Target: a mean nearest-neighbour distance of 2.6559 Å, within 0.0200 Å. Candidates: 9 crystals of space group Pm that contain sulfur. Each is calculated in turn with PBEsol in CP2K. The mean atomic mass of each candidate is already known:

| candidate | mean atomic mass (u) |
|---|---|
| TaNbS5 | 62.02 |
| Cd4SeS3 | 78.10 |
| K2Y2S3O | 46.02 |
| BaCa7Zn4S12 | 44.34 |
| MgHg3S4 | 94.29 |
| Cd2Pb6Se5S3 | 122.44 |
| Cd4Te2SeS | 101.98 |
| Cd2Pb2TeSe2S | 119.60 |
| In4CuAg3S8 | 68.93 |

Earlier results for crystals of space group Pm that contain sulfur suggest that a higher mean atomic mass usually comes with a larger mean nearest-neighbour distance. The search uses this. The search starts with Cd2Pb2TeSe2S, which gives 2.8140 Å. Too high. Next comes MgHg3S4, with a lower mean atomic mass of 94.29 u. Result: 2.5203 Å. The last two results, joined by a straight line, reach the target at a mean atomic mass of about 105.98 u. Of those left, Cd4Te2SeS (101.98 u) is closest. It gives 2.6431 Å. This crystal meets the target of 2.6559 Å, and the search ends after three runs.